We are looking for a crystal among 9 crystals that contain aluminium whose minimum direct gap is 3.01 eV to within 0.10 eV. The minimum direct gap is calculated for one candidate after another, using HSE06@PBE in GPAW 26.7.0. Keep in mind that a different method, LDA, was used to relax the crystal structures before these calculations were done.

Here are the candidates with their mean atomic mass, which is known in advance.

```
candidate	structure	mean atomic mass (u)
Al2SbAs	R3m	62.7
ZnAlInS4	I-4	47.9
Al2GaP3	P3m1	36.1
Al5GaN6	R3	24.1
AlP	wurtzite	29.0
Al2GaInS6	Cm	43.1
AlInAsP	R3m	61.9
Al5InN6	R3	27.8
LiAlSe2	R-3m	48.0
```

For crystals that contain aluminium, earlier results show that the mean atomic mass and the minimum direct gap mostly move in opposite directions, so that a higher mean atomic mass goes with a smaller minimum direct gap. We used this trend to pick the next candidate.

First we calculate Al5InN6, which gives 4.35 eV.

This is too high, so we next take a crystal with a higher mean atomic mass: ZnAlInS4, whose mean atomic mass is 47.9 u. It gives 3.40 eV.

That lies above the target, so we move to LiAlSe2, which has a higher mean atomic mass of 48.0 u. The calculation gives 2.94 eV.

So this is the crystal that was sought, and the search ends at this point.